SnSb2Te2Se2 (single layer): strain along a shortest lattice vector under uniaxial stress required for a given band gap

Calculations with r2SCAN in GPAW are used to find the strain along a shortest lattice vector under uniaxial stress at which the band gap of SnSb2Te2Se2 (single layer) equals 0.20 eV to within 0.01 eV. No settings other than 0, +0.8, +1.6 and +3.2 % can be run.

Starting at 0 %, the result is 0.42 eV. With +0.8 %, the next run gives 0.37 eV. This follows from the first run, which used the outermost setting and returned a value that was too high, so only one side of the range was left to search.

A straight line through the two latest points meets the target near +3.52 %, so +3.2 % is chosen. Result: 0.20 eV. The search ends here, since the result is close enough to the target. Total: three runs.